We have 12 crystals of space group I-4 and want the one whose band gap is 1.18 eV, within 0.07 eV. Each candidate gets its own PBEsol calculation in the unnamed plane-wave code, one after another. From earlier calculations we already know the formation energy of each candidate, which is listed here:

```json
[
  {"candidate": "GaAuSnS4", "formation energy (eV/atom)": -0.3834},
  {"candidate": "Cd4SiGeO8", "formation energy (eV/atom)": -1.6157},
  {"candidate": "Ag2AsPN4", "formation energy (eV/atom)": 0.1940},
  {"candidate": "SrCaTiPtO6", "formation energy (eV/atom)": -2.4221},
  {"candidate": "GaInCu2Se4", "formation energy (eV/atom)": -0.4281},
  {"candidate": "MgCdPb2Sb4", "formation energy (eV/atom)": 0.0711},
  {"candidate": "Al4GaN5", "formation energy (eV/atom)": -1.2770},
  {"candidate": "Al2CuAgTe4", "formation energy (eV/atom)": -0.2884},
  {"candidate": "LiCuHgPbTe4", "formation energy (eV/atom)": -0.2214},
  {"candidate": "MgCdPb2P4", "formation energy (eV/atom)": 0.0175},
  {"candidate": "SrCaTiPbO6", "formation energy (eV/atom)": -2.4648},
  {"candidate": "MgCdPb2As4", "formation energy (eV/atom)": -0.0123}
]
```

For crystals of space group I-4, earlier results show that the formation energy and the band gap mostly move in opposite directions, with a higher formation energy going along with a smaller band gap, and that guides the search.

Beginning with SrCaTiPbO6, we get a band gap of 1.81 eV.

The value lies above the target. A crystal with a higher formation energy should help, so Cd4SiGeO8 (-1.6157 eV/atom) is next, giving 1.36 eV.

A straight line through the last two results puts the target at a formation energy of about -1.2761 eV/atom. Among the candidates left, Al4GaN5 comes nearest with -1.2770 eV/atom, and it gives 3.25 eV.

The rule of thumb let us down with Al4GaN5, whose result moved away from the target. The formation energy is only part of the picture, and we continue. We're above the target, so we pick Ag2AsPN4, whose formation energy of 0.1940 eV/atom is higher. That gives 1.16 eV.

This is the one we wanted, and the search ends after four runs.